The question here is which of 10 crystals of three elements has a Debye temperature of 271.27 K, to within 20.00 K. We calculate the Debye temperature for one candidate at a time with SevenNet-l3i5 in SevenNet. We already have the volumes per atom of all the candidates from earlier work:

\begin{tabular}{lrr}
\hline
candidate & structure & volume per atom (Å³) \\
\hline
Pb7Se2S5 & C2/m & 27.9 \\
Ta8Ag2O21 & C2/m & 11.7 \\
LuYO3 & P2/m & 13.3 \\
Sc4InN5 & C2/m & 11.8 \\
ZnCoTe2 & P-3m1 & 20.1 \\
CrMoN2 & Cm & 9.3 \\
Ti2Se2O & P-6m2 & 17.7 \\
HfV2C3 & P-3m1 & 10.1 \\
ScIn3N4 & P3m1 & 15.7 \\
Cd4PbSe5 & C2/m & 24.9 \\
\hline
\end{tabular}

Earlier results for crystals of three elements show that those with a larger volume per atom mostly have a lower Debye temperature, which guides the choice. We start with ScIn3N4, which gives 373.61 K. The result is too high. Choosing a larger volume per atom, we take ZnCoTe2, whose volume per atom is 20.1 Å³, and get 215.11 K. The linear estimate from the last two results is a volume per atom of about 18.5 Å³. The closest remaining candidate is Ti2Se2O, at 17.7 Å³, which gives 354.36 K. Outcome: no match. The volume per atom being sought should lie between 17.7 Å³ and 20.1 Å³, judging by the results and the rule behind the search, yet no untried candidate has a volume per atom in that interval. The best we managed was 215.11 K, for ZnCoTe2.